**Going through crystals that contain germanium to hit a chosen Young's modulus**

We're looking among 17 crystals that contain germanium for one with a Young's modulus of 126.8 GPa, to within 10.0 GPa. We work through them one by one, using PET-OMAD-S in UPET. Earlier calculations give us the volume per atom for each candidate, listed here:

| candidate | structure | volume per atom (Å³) |
|---|---|---|
| SiGe4SnN8 | C2/m | 10.196 |
| NbWSi3Ge | Amm2 | 14.245 |
| Cd2SiGeN4 | P2_1 | 12.422 |
| SiGe2 | C2/m | 21.715 |
| Si3Ge2PbC2 | Cmm2 | 16.873 |
| Zr3WSi5Ge3 | P2 | 15.929 |
| SiGe9 | I-4m2 | 22.460 |
| NbGeO4 | I-4m2 | 12.233 |
| Si3GeC2 | C222_1 | 13.233 |
| SrCuAgGe2 | I-4m2 | 19.478 |
| Ge4PbTe2Se3 | R3m | 24.738 |
| Mg2SiGeN4 | Pc | 11.219 |
| Mg2GeSnN4 | Pc | 12.859 |
| ZrSi4GeN8 | R3m | 9.484 |
| PdMoGe | P-62m | 14.842 |
| ZrHfGe2O8 | I-4 | 10.305 |
| Ba2GeSn5 | Amm2 | 29.738 |

Here's a helpful pattern: among crystals that contain germanium, the volume per atom and the Young's modulus tend to move in opposite directions. A larger volume per atom mostly means a lower Young's modulus.

1. The first candidate is Ba2GeSn5, which gives 43.7 GPa.
2. Since the result is below the target, we pick Ge4PbTe2Se3 with its smaller volume per atom of 24.738 Å³. That gives 31.5 GPa.
3. So Ge4PbTe2Se3 took us further from the target, even though volume per atom said otherwise. Volume per atom is only a rough guide, and the search continues. Since the result is below the target, we pick SrCuAgGe2 with its smaller volume per atom of 19.478 Å³. That gives 97.0 GPa.
4. Fitting a straight line through the last two results, we'd want a volume per atom of roughly 17.085 Å³. Si3Ge2PbC2 comes closest among the rest at 16.873 Å³. It gives 119.3 GPa.

So this is the crystal we were looking for.